The task is to find the biaxial strain in the (0001) plane at which S (P3_121) has a density of 2.05 g/cm³, within 0.01 g/cm³, using r2SCAN+D4 calculations in VASP. The calculations can only be run at a fixed set of settings: 0, +0.75, +1.5 and +2.25 %.

Starting at +2.25 %, the calculation gives 2.02 g/cm³.

The result so far is too low, and physics points the way: stretching a crystal usually lowers its density. Moving accordingly to +1.5 % gives 2.05 g/cm³.

This lands close enough to the target of 2.05 g/cm³, and the search stops there.